For Al2Co (P-3m1) I wanted the pressure at which the maximum atomic spin moment reaches 0.492 μB, within 0.006 μB. I searched for it with PBE calculations in SIESTA 5.4.2. The geometries were relaxed with PBEsol in a separate step before I ran these calculations. Runs can be done at 0, 2, 4 and 8 GPa and at no other setting.

I began with a run at 8 GPa and got 0.417 μB. The first run, made at the limit of the available settings, produced a value that was too low. All remaining candidates therefore lay on one side of it, and of these I took 2 GPa, which gave 0.494 μB. Since this lies within the tolerance, no further runs were needed. The search took two runs in total. Exactly 0.492 μB would be reached at about 2.16 GPa, by interpolation between the runs.